We look for the pressure that gives Al2Co (P-3m1) a Fermi velocity of 4.650 ×10⁵ m/s, within 0.005 ×10⁵ m/s, using PBE calculations in FLEUR. The crystal structures were relaxed beforehand with PBEsol, a different method from the one used for these values. Runs can only be set up at the following settings: 0, 2, 4 and 8 GPa.

A first calculation at 0 GPa yields 4.743 ×10⁵ m/s. Since the starting setting was an extreme one and its result came out too high, the search can only move in one direction. Trying 2 GPa gives 4.738 ×10⁵ m/s. The last step went the right way but not far enough, so the next run is at 4 GPa. It gives 4.720 ×10⁵ m/s. Since the last step did not go far enough, we continue to 8 GPa and get 4.653 ×10⁵ m/s. This result lies within the tolerance, and the search ends here.

For reference, here are the runs just described, listed in the order in which they were done.

```
pressure (GPa),mean Fermi velocity (×10⁵ m/s)
0,4.743
2,4.738
4,4.720
8,4.653
```